**Finding a chosen ionisation energy among films that contain gallium**

Goal: among 10 films that contain gallium, find one with an ionisation energy of 4.739 eV (tolerance 0.080 eV). Each candidate is calculated separately in SIESTA at the BLYP level. Structures used here were first relaxed at the PBE level.

From previous calculations, the band gap of each candidate is listed below.

```
candidate          crystal structure                     film  band gap (eV)
AlGaO3(100)                        –  12 Å, Al at the surface            3.0
AlGaIn2N4(010)                    Cm                    5.0 Å            0.7
MgAlGaO4(11-20)                  R3m                    6.3 Å            2.5
Ga5Sb2As2P(100)                 Imm2                    4.2 Å            1.3
ScAlGa2O6(100)                     –  12 Å, Sc at the surface            3.4
Ga3SbAs2(100)                  I-4m2                    4.2 Å            1.0
Al2Ga3AsP4(11-20)                R3m                    7.9 Å            1.4
AlGa2InO6(100)                     –  12 Å, In at the surface            2.3
Ga2InAsP2(100)                  Imm2                    8.1 Å            1.3
Ga2InSb2As(11-20)               P3m1                    4.4 Å            1.2
```

Among films that contain gallium, a larger band gap mostly goes with a higher ionisation energy, according to earlier results. The choice follows this.

First candidate: AlGaO3(100), with an ionisation energy of 6.652 eV.

To bring the value down, Ga3SbAs2(100) is chosen (band gap 1.0 eV, smaller). Result: 4.516 eV.

On a linear estimate, the required band gap is about 1.2 eV. The nearest remaining crystal, Ga2InSb2As(11-20) with 1.2 eV, gives 4.597 eV.

By a straight-line estimate the target lies at a band gap of about 1.6 eV. Next is Al2Ga3AsP4(11-20) (1.4 eV), the closest left: 5.032 eV.

The result is above target. Next comes Ga5Sb2As2P(100), whose band gap is smaller at 1.3 eV, and it gives 4.720 eV.

It meets the target of 4.739 eV. This is the crystal sought.